Setting the band gap of Si2N2O (Cmc2_1) by adjusting the thickness of a film with (110) faces

I search for the thickness of a film with (110) faces at which the band gap of Si2N2O (Cmc2_1) comes to 3.999 eV, accepting a deviation of 0.001 eV. Each run is a PBE calculation in CP2K. The structures used here had already been relaxed with PBEsol. I can only carry out calculations at 4.7, 9.4, 14.1 and 18.8 Å and at no other setting.

I start at 4.7 Å, which gives 3.707 eV. I began with the setting at the end of the range. The value there is too low, so the remaining candidates all lie on one side, and I continue with 9.4 Å, which gives 3.944 eV.

The direction was right, the step too small, so I try 14.1 Å further on, which gives 3.997 eV. The last step went the right way but not far enough, so I go on to 18.8 Å. It gives 3.999 eV. The result lies within the tolerance, and I end the search.